How to find the pressure that gives RbNbF3 (cubic perovskite) a wanted density

Using PET-MAD-S 1.6 in UPET 0.3.1, we calculate the density of RbNbF3 (cubic perovskite) at several settings of the pressure, looking for the one that gives 5.55 g/cm³ within 0.04 g/cm³. Runs are available at 0, 4, 8, 12 and 16 GPa and at no other settings.

We start at 0 GPa and get 4.87 g/cm³. A value that is too low can be corrected with some basic physics: pressure raises the density. So we move to 4 GPa. This gives 5.15 g/cm³. Drawing a straight line through the last two results, we expect the target near 9.7 GPa. We run at 8 GPa, the closest setting we can use, and get 5.36 g/cm³. A linear estimate from the last two runs points to about 11.6 GPa. The nearest setting available is 12 GPa, and there the result is 5.54 g/cm³. That is within the tolerance, and no further runs are needed.